Goal: among 8 crystals of space group Pmn2_1, find one with an estimated Vickers hardness of 6.5 GPa within 0.1 GPa. The estimated Vickers hardness is computed with MACE-MPA-0 in MACE for one candidate after another.

I collected the volume per atom of the candidates from earlier calculations in the following table.

| candidate | volume per atom (Å³) |
|---|---|
| Al2SbAs | 26.3 |
| Ga2PN | 16.0 |
| GaAlSb2 | 29.8 |
| Al2PN | 14.8 |
| InBAsP | 19.6 |
| AlGaInSb3 | 31.8 |
| AlGaPN | 15.6 |
| GaInSb2 | 32.8 |

Earlier results for crystals of space group Pmn2_1 show that those with a larger volume per atom mostly have a lower estimated Vickers hardness. This relation guides the choice among the candidates. The first calculation, for Al2PN, gives an estimated Vickers hardness of 7.5 GPa. Since the result is above the target, I picked a crystal with a larger volume per atom: Ga2PN, at 16.0 Å³. It gives 5.5 GPa. Linear estimate from the last two results: a volume per atom of about 15.4 Å³. Nearest remaining candidate: AlGaPN, with 15.6 Å³. Result: 6.5 GPa. That matches the target of 6.5 GPa, and the search ends after three runs.